### Screening crystals that contain silicon for a chosen density

The target is a density of 2.516 g/cm³, within 0.080 g/cm³, among 12 crystals that contain silicon. Each candidate is calculated separately with Tersoff in LAMMPS.

The table lists the known mean atomic mass of every candidate.

```
candidate         mean atomic mass (u)
SiGe2 (Imma)                        58
Si11Ge (P-4m2)                      32
Si3Ge5 (P-43m)                      56
SiC (Amm2)                          20
SiGe2 (I4_1/amd)                    58
Si15Ge (P3m1)                       31
SiGe (P6_3/mmc)                     50
Si2C (C2/m)                         23
Si5Ge (Cm)                          36
SiGe2 (I-4m2)                       58
Si9C (I-4)                          26
Si3Ge2 (Cm)                         46
```

Among crystals that contain silicon, a higher mean atomic mass mostly goes with a higher density, according to earlier results. The search uses this.

The search starts with SiGe2 (I4_1/amd): 4.419 g/cm³. This is above the target. A candidate with a lower mean atomic mass should help, and Si9C has one, at 26 u. Its result is 2.526 g/cm³. Being close enough to 2.516 g/cm³, this crystal ends the search.